Tuning the lattice parameter c of InP3 (R-3m) by share of P replaced by As

The task is to locate the share of P replaced by As at which InP3 (R-3m) reaches a lattice parameter c of 10.11 Å, with a tolerance of 0.01 Å. Calculations were done with MACE-MPA-0 in MACE. Runs are available only at 0, 4.17, 8.33 and 16.67 %.

The first run, at 4.17 %, gives 10.16 Å. Too high. With only one point the direction is unclear, so 8.33 % was tried next, giving 10.21 Å. The next setting comes from a straight line through the last two runs, which hits the target at roughly 0.0 %. Nearest available is 0 %, with 10.11 Å. That meets the target: at 0 %, the result is 10.11 Å, after three runs in total.